## Search over pressure for a target lattice parameter c in Ti2TeSe2S (P3m1)

Calculations with PBE+D3(BJ) in VASP 6.6.1 were run to find the pressure that brings the lattice parameter c of Ti2TeSe2S (P3m1) to 12.2421 Å, within 0.0400 Å. Only the following settings are available for the runs: 0, 2, 4 and 8 GPa.

The search begins at 0 GPa, which gives 12.5810 Å. Because pressure usually shortens the lattice parameters, a value that is too high calls for a move toward 4 GPa. The run there gives 12.0585 Å.

According to a straight line through the last two runs, about 2.6 GPa should meet the target. The run at 2 GPa, the closest setting, gives 12.2532 Å. This lies within the tolerance, and the search ends here.